For Zn3GaNi3Sb (Amm2), the task is to tune the pressure until the lattice parameter b is 5.41 Å to within 0.01 Å. The calculations were done with PBEsol in Quantum ESPRESSO. Only 0, 4, 8 and 12 GPa are available as settings for the runs, so intermediate values can't be checked directly.

At 8 GPa, the first calculation comes out at 5.29 Å. As the value is too low and pressure usually shortens the lattice parameters, the search shifts to 4 GPa. That run gave 5.35 Å. A straight-line fit to the last two runs points to about 0.0 GPa. The nearest setting is 0 GPa, with a result of 5.41 Å. Good enough, as it's inside the tolerance, and the search ends there.